The aim was to find the biaxial strain in the (100) plane at which the mean nearest-neighbour distance of ZrTiSi2 (P2_1/m) reached 2.538 Å, within 0.001 Å. This was determined by calculations with PBE in VASP. The available settings were limited to -1, -0.5, 0, +0.5 and +1 %, and no runs were made at other values.

A first calculation at +1 % yielded 2.561 Å. The result up to this point was too high. Because stretching a crystal usually moves its atoms apart, the setting was changed to 0 %. This gave 2.550 Å.

The straight line through the two most recent results crossed the target near −1.09 %. At −1 %, the nearest available setting, the result was 2.538 Å. With this value inside the tolerance, the search was complete after three runs.

A record of all runs, kept in the order in which they were made, follows.

```
strain (%)  mean nearest-neighbour distance (Å)
1                                         2.561
0                                         2.550
−1                                        2.538
```